Exercise: which of 9 crystals that contain silver has an effective electron mass of 0.124 mₑ, within 0.030 mₑ? The effective electron mass is calculated with r2SCAN in VASP 6.6.1, one candidate at a time. Earlier calculations give the minimum direct gap of each candidate. They are listed below.

| candidate | structure | minimum direct gap (eV) |
|---|---|---|
| CdAg2HgAs2S6 | P1 | 1.72 |
| AlCd2AgSe4 | I-42m | 1.29 |
| AgCNO | R3m | 2.13 |
| Ag2GePbO4 | Ama2 | 1.91 |
| AlInAg2Te4 | I-4 | 1.06 |
| Rb2NaTi2AgO6 | C2 | 2.85 |
| Ag2GePbSe4 | Ama2 | 1.40 |
| Ag6AsPS6 | R3 | 1.90 |
| Rb2AgSbCl6 | Fm-3m | 2.67 |

Among crystals that contain silver, a larger minimum direct gap mostly goes with a larger effective electron mass. This is known from earlier results, and it guides our choice.

We start with Rb2NaTi2AgO6. The result is 1.039 mₑ.

We are too high. A crystal with a smaller minimum direct gap should help. AlCd2AgSe4 has 1.29 eV and gives 0.130 mₑ.

This matches the target of 0.124 mₑ, so this crystal is the answer.